## Tuning the volume per atom of ZnSiO3 (Imm2) through the biaxial strain in the (010) plane

The question was at which biaxial strain in the (010) plane the volume per atom of ZnSiO3 (Imm2) reached 9.20 Å³, within 0.02 Å³. We answered it with rigid-ion Morse calculations in LAMMPS 22 Jul 2025. The answer had to come from runs at -2, -1, 0, +1 and +2 %. Those were the only settings allowed.

At 0 %, the first run gave 9.09 Å³. We had a value that was too low. The physics was clear: stretching a crystal usually gives it more volume. So +1 % came next. Its result was 9.20 Å³. The result was close enough to the target of 9.20 Å³. The search ended after two runs.